# The volume per atom of AlB2N3 (Cm) as a function of biaxial strain in the (001) plane, and where it hits the target

The aim is to find the biaxial strain in the (001) plane at which AlB2N3 (Cm) has a volume per atom of 8.736 Å³, to within 0.020 Å³. The runs use LDA in SIESTA 5.4.2. We can only run the calculations at -1, 0, +1 and +2 %.

First setting: +1 %. Result: 8.589 Å³. Because stretching a crystal usually gives it more volume and the current value is too low, the next setting to try is +2 %. This yields 8.740 Å³.

The result matches the target within the tolerance, so we stop here. Interpolation between the runs puts the exact value of 8.736 Å³ at roughly +1.97 %.